This part records a search among 12 crystals of space group P2/m that contain sulfur for a lattice parameter b of 3.5474 Å, within 0.0300 Å. Each candidate was calculated on its own with PBEsol in CP2K. The table below gives the known mean atomic mass of every candidate.

```
candidate  mean atomic mass (u)
CsLuSeS                     105
KYSO                         44
PdSnTe2S2                    91
ZrCrAgS4                     54
NbVMo2S8                     49
Pb4TeSeSO                   135
Pb4TeSeS2                   137
PdPtTe2S2                   103
VPdTe2S2                     79
CaTi2S4                      38
AuBiS4                       89
TaNbS5                       62
```

Earlier results show that, among crystals of space group P2/m that contain sulfur, a higher mean atomic mass mostly goes with a larger lattice parameter b. This guided which candidate I tried next.

I calculated AuBiS4 first. The result was 3.7394 Å. The value lies above the target, so I went on to VPdTe2S2, whose mean atomic mass is lower (79 u). It gave 3.5294 Å. With this result within the tolerance, the search is over after two runs, and this is the crystal I was after.